This section determines, by r2SCAN calculations in GPAW, the pressure for which the density of Si5Ge2Sn (P3m1) is 3.84 g/cm³, within 0.01 g/cm³. Results may be obtained at 0, 2, 4 and 6 GPa, but not at intermediate or other settings.

The initial run is made at 0 GPa and gives 3.75 g/cm³. At this stage the result was too low. It is known that pressure raises the density. Accordingly, the search moved to 2 GPa, where the calculated value was 3.84 g/cm³. This satisfies the tolerance. In total the search comprised two runs.